# Searching among crystals that contain niobium for a set value of band gap

We look for a crystal among 13 crystals that contain niobium whose band gap is 2.93 eV, to within 0.20 eV. Each candidate is calculated in turn, using HSE06 in VASP. Structural relaxation was done separately, using PBE. The known mean atomic mass of each candidate is given in the following table.

| candidate | mean atomic mass (u) |
|---|---|
| TaNbS5 (Pm) | 62 |
| Li2TaNbO6 (R-3) | 38 |
| Ba2NbBiO6 (Fm-3m) | 67 |
| NbP4 (P4/mmm) | 43 |
| NbSi2BiO8 (I-4m2) | 41 |
| TaNbN2 (Imm2) | 75 |
| LiNb2AgO6 (R3) | 40 |
| LiNbO3 (R3c) | 30 |
| Li2NbCo3O8 (R-3m) | 29 |
| YNbO4 (P-4m2) | 41 |
| Li2NbSbO6 (R3) | 32 |
| TaNbAg2O6 (R3) | 59 |
| Ta2NbVO10 (Pm) | 48 |

Among crystals that contain niobium, a higher mean atomic mass mostly goes with a smaller band gap. The search uses this rule to choose the next candidate.

We start with Li2NbCo3O8. The calculation gives 3.60 eV.

The value is above the target. The next candidate needs a higher mean atomic mass. Li2TaNbO6 has 38 u and gives 4.12 eV.

For Li2TaNbO6, the result went the wrong way. The mean atomic mass alone does not determine the outcome. Since the result lies above the target, we turn to a crystal with a higher mean atomic mass. This is Ta2NbVO10, at 48 u, and it gives 2.92 eV.

This is the crystal that was looked for. No further candidates need to be checked.